For NbSi5C6 (P3m1), the density should be 3.951 g/cm³, within 0.010 g/cm³. Which biaxial strain in the (0001) plane gives this? r2SCAN calculations in the unnamed plane-wave code are used to find out. The choice of setting is limited to -1.6, -0.8, 0, +0.8 and +1.6 %.

The calculation at 0 % comes first. It gives 3.848 g/cm³. So far the value is too low. Since stretching a crystal usually lowers its density, we move to −0.8 %. The result is 3.900 g/cm³. Draw a straight line through the last two results. It meets the target near −1.58 %. So the next run is at −1.6 %, which gives 3.954 g/cm³. This is within the tolerance. The search ends.

The runs are collected in the following table, in the order they were made.

| strain (%) | density (g/cm³) |
|---|---|
| 0 | 3.848 |
| −0.8 | 3.900 |
| −1.6 | 3.954 |